At which strain along [010] under uniaxial stress does the density of Ta3NbC4 (C2/m) reach 12.836 g/cm³, within 0.008 g/cm³? Calculations with PBEsol in GPAW answer the question. Calculations are available only at -0.8, 0, +0.8 and +1.6 %.

At 0 %, the first calculation gives 12.943 g/cm³. The value found up to this point is too high. Stretching a crystal usually lowers its density, so the search moves to +0.8 %, where the result is 12.889 g/cm³. A straight line through the last two runs reaches the target at about +1.59 %. The nearest available setting is +1.6 %, which gives 12.838 g/cm³. This meets the target of 12.836 g/cm³ within the tolerance, which ends the search.